At which biaxial strain in the (001) plane does the volume per atom of HfO2 (P4_2/nmc) reach 10.915 Å³, within 0.020 Å³? Calculations with LDA in VASP 6.6.1 answer this. Only the settings 0, +0.75, +1.5 and +2.25 % are available for a run, and the search stays within them.

At 0 %, the first calculation yields 10.523 Å³. So far the value is too low. We know that stretching a crystal usually gives it more volume. This points to +0.75 % as the next setting, and it yields 10.648 Å³. A linear estimate gives about +2.35 %. Since +2.25 % is the nearest available setting, we run it and get 10.906 Å³. This lies within the tolerance, so the search stops after three runs.